For LaScO3 (P3m1), the pressure is sought at which the band gap comes to 3.576 eV, within 0.006 eV. Each run is a calculation with PBEsol in Quantum ESPRESSO. The set of settings at which calculations were possible is limited to 0, 2, 4 and 8 GPa.

At 0 GPa, the initial run yields 3.544 eV. A value that is too low at an extreme setting leaves only one direction open. Accordingly, 4 GPa was examined next, and it gave 3.609 eV. The last two results, joined by a straight line, indicate a setting of about 2.0 GPa. The next run uses the closest available value, 2 GPa, and gives 3.579 eV. With 3.579 eV at 2 GPa, the target of 3.576 eV is reached within the tolerance after three runs in total.